# Finding a crystal with a chosen band gap among crystals that contain arsenic

The question is which of 10 crystals that contain arsenic has a band gap of 0.66 eV, to within 0.05 eV. To answer it, we calculate the band gap candidate by candidate, using LDA in FLEUR. The crystal structures themselves come from an earlier relaxation with r2SCAN, a separate method. Before we start, the table shows the known mean atomic mass of every candidate.

```json
[
  {"candidate": "AlGaAsP", "structure": "I2_12_12_1", "mean atomic mass (u)": 50.7},
  {"candidate": "CsAsCl4", "structure": "Cmmm", "mean atomic mass (u)": 58.3},
  {"candidate": "Al2BAsP2", "structure": "I-4m2", "mean atomic mass (u)": 33.6},
  {"candidate": "GaAlAs2", "structure": "R3m", "mean atomic mass (u)": 61.6},
  {"candidate": "Li3As", "structure": "Fm-3m", "mean atomic mass (u)": 23.9},
  {"candidate": "TaNb3Sb2As2", "structure": "Pmm2", "mean atomic mass (u)": 106.6},
  {"candidate": "Al2AsN", "structure": "Cm", "mean atomic mass (u)": 35.7},
  {"candidate": "Ga7Sb2As2P3", "structure": "R3m", "mean atomic mass (u)": 69.6},
  {"candidate": "TaAs", "structure": "rock salt", "mean atomic mass (u)": 127.9},
  {"candidate": "TaNb3As2P2", "structure": "Pmm2", "mean atomic mass (u)": 83.9}
]
```

For crystals that contain arsenic, a higher mean atomic mass mostly goes with a smaller band gap, as earlier results show. That helps us decide which candidate to try.

The first candidate is TaNb3Sb2As2, which gives 0.00 eV.

That is too low, so next we try a crystal with a lower mean atomic mass: Ga7Sb2As2P3, whose mean atomic mass is 69.6 u. It gives 0.00 eV.

We are below the target, which points to a lower mean atomic mass. The next candidate is Al2AsN, with a mean atomic mass of 35.7 u, and it gives 1.36 eV.

With a straight line through the last two results, the target should be at a mean atomic mass of about 53.1 u. Nearest to that among the rest is AlGaAsP, at 50.7 u, which gives 1.24 eV.

That is too high, so next we try a crystal with a higher mean atomic mass: GaAlAs2, whose mean atomic mass is 61.6 u. It gives 0.69 eV.

This crystal matches the target of 0.66 eV, so we are done after five runs.